**Strain along [010] under uniaxial stress as a means of adjusting the volume per atom of Ti3AlCu2 (Pmmn)**

We searched for the strain along [010] under uniaxial stress at which the volume per atom of Ti3AlCu2 (Pmmn) equals 14.93 Å³ to within 0.01 Å³. All runs used r2SCAN as implemented in VASP. The calculations are limited to 0, +0.8, +1.6 and +2.4 %.

The initial run at 0 % resulted in 14.88 Å³. So far the result is too low. It is known that stretching a crystal usually gives it more volume. The search therefore moves to +1.6 %. There the value is 14.98 Å³. The last two runs define a straight line that meets the target at roughly +0.80 %. The nearest setting we could use was +0.8 %, and it gave 14.93 Å³. This meets the tolerance. In total, the search required three runs.